At which pressure does the volume per atom of CuAg3Br2Cl2 (R-3m) reach 20.75 Å³, within 0.08 Å³? Calculations with PBE in VASP answer this. The available settings are 0, 1, 2, 3 and 4 GPa, and no others can be run.

At 0 GPa, the first value is 22.03 Å³. The current result is too high, and pressure lowers the volume per atom. The search therefore continues with 1 GPa, which gives 21.56 Å³. By a linear estimate from the last two runs, the target lies at about 2.7 GPa. The next run uses the nearest setting, 3 GPa, and gives 20.77 Å³. This is within the tolerance, and the search ends after three runs.